This section traces a search for the biaxial strain in the (0001) plane at which the band gap of SrHfO3 (R-3) equals 5.97 eV, within 0.02 eV, based on HSE06 calculations performed in the unnamed code. The crystal structures entering these calculations had been relaxed with r2SCAN in a prior step. Calculations are available only at the following settings: -1, 0, +1 and +2 %.

The search opens with a run at 0 %, which gives 6.18 eV. The value lies above the target. Since one run alone cannot show the direction, we try +2 % next and obtain 5.96 eV. With the result now inside the tolerance, the search ends. It required two runs in all.